The question here is at which strain along [110] under uniaxial stress the Fermi velocity of Mn3Ga (Fm-3m) reaches 1.64 ×10⁵ m/s, within 0.02 ×10⁵ m/s. It is answered with PBE calculations in VASP. Before these calculations, each structure was relaxed with PBEsol. For this question the available runs cover 0, +1.5, +3 and +4.5 % only.

At 0 %, the starting point, the calculation yields 1.53 ×10⁵ m/s. The opening run sat at the end of the available range and fell short of the target. Only one direction is left to try, so +1.5 % follows, with a result of 1.64 ×10⁵ m/s. This meets the target of 1.64 ×10⁵ m/s within the tolerance, and the search is complete.